The task is to find, among 8 crystals of space group P-4m2, a crystal whose effective hole mass is 1.500 mₑ within 0.050 mₑ. I run PBE in GPAW 26.7.0 for one candidate after another. The table below lists the minimum direct gap of each candidate, taken from earlier calculations.

```
candidate  minimum direct gap (eV)
GaBAs2                       0.598
MgCdTe2                      1.406
YGaN2                        1.669
LiInTe2                      0.842
LuTaO4                       2.704
MgZnSe2                      1.744
InBN2                        0.717
Cd2SeS                       0.712
```

For crystals of space group P-4m2, a larger minimum direct gap has mostly gone with a larger effective hole mass in earlier results, and this guides my choice.

1. My first calculation is for Cd2SeS, which gives 0.209 mₑ.
2. The result is below the target. I therefore choose LuTaO4, with a larger minimum direct gap of 2.704 eV, and get 1.468 mₑ.

With this result I have found the crystal I was looking for.